### Using biaxial strain in the (001) plane to adjust the mean nearest-neighbour distance of Sn2TeSe (Amm2)

Our task is to find the biaxial strain in the (001) plane that brings the mean nearest-neighbour distance of Sn2TeSe (Amm2) to 2.8553 Å, within 0.0030 Å. Each trial is a calculation with rev-vdW-DF2, run in VASP 6.6.1. Runs can only be made at -3, -1.5, 0, +1.5 and +3 %.

We start at 0 %. The result is 2.8408 Å. Too low. Since one run gives no direction, the next run is at +1.5 %, and it yields 2.8304 Å. Drawing a straight line through the last two results, we expect the target near -2.1 %. We run at -1.5 %, the closest setting available, and obtain 2.8550 Å. This is within the tolerance of the target, so the search ends after three runs.

All runs mentioned above are shown in the table below. Their order follows the order of the work.

| strain (%) | mean nearest-neighbour distance (Å) |
|---|---|
| 0 | 2.8408 |
| 1.5 | 2.8304 |
| -1.5 | 2.8550 |